**Setting share of Al replaced by In so that Al2PN (R3m) has the wanted lattice parameter a**

SevenNet-l3i5 calculations in SevenNet are used to find the share of Al replaced by In at which Al2PN (R3m) has a lattice parameter a of 3.533 Å, to within 0.020 Å. Calculations can be done at 0, 25, 62.5, 75 and 100 % only.

First run at 100 %: 3.857 Å. With the first run at one end of the range and its value too high, there is only one direction left to search. 75 % comes next and yields 3.761 Å. Drawing a straight line through the last two results gives about 16 %. 25 % is the nearest setting and yields 3.539 Å. That is near enough to 3.533 Å, so the search ends after three runs.

Runs, in the order made:

```
share replaced (%),a (Å)
100,3.857
75,3.761
25,3.539
```